The aim is to find the pressure at which the change in volume per atom of TaC (rock salt) reaches -2.170 % within 0.100 %. Each run uses PBE in CP2K 2026.2. Only the settings 2.5, 5, 7.5 and 10 GPa are available for calculation.

Run 1 is at 5 GPa and gives -1.475 %. This is above the target. Since one run gives no direction, a second is made at 2.5 GPa. The result is -0.751 %. The last two runs, joined by a straight line, point to about 7.4 GPa. The closest available setting, 7.5 GPa, gives -2.172 %. This result matches the target of -2.170 % within the tolerance. The search ends here, after three runs.